We determine the strain along [0001] under uniaxial stress at which the transverse strain of GaIn3N4 (P3m1) reaches -0.20 % within 0.04 %, using PBE calculations in VASP 6.6.1. Calculations are available only at the following settings: -1.6, -0.8, +0.8 and +1.6 %.

At -1.6 %, the initial calculation yields 0.44 %.

The current value is too high. Since a crystal that is stretched in one direction usually shrinks across it, the next run uses -0.8 % and gives 0.21 %.

The linear estimate is +0.63 %. The nearest setting, +0.8 %, is calculated next and gives -0.20 %.

With this result inside the tolerance, the search concludes after three runs.